Lattice parameter a of Li2TiWO6 (R3) as a function of pressure

We want the pressure at which Li2TiWO6 (R3) has a lattice parameter a of 4.97 Å, with a tolerance of 0.01 Å. Each run is a PBEsol calculation in Quantum ESPRESSO 7.5. Only the following settings can be used in a run: 0, 3, 6 and 9 GPa.

The first setting tried is 0 GPa, which gives 5.07 Å.

The next run uses 3 GPa and gives 5.03 Å. This choice follows from two facts: the value so far is too high, and pressure usually shortens the lattice parameters.

The target is not yet reached, but the direction is correct. The next setting is 6 GPa, which gives 5.00 Å.

A straight line through the last two runs reaches the target at about 9.0 GPa. The nearest available setting is 9 GPa, and it gives 4.97 Å.

This result is within the tolerance, and the search ends after four runs.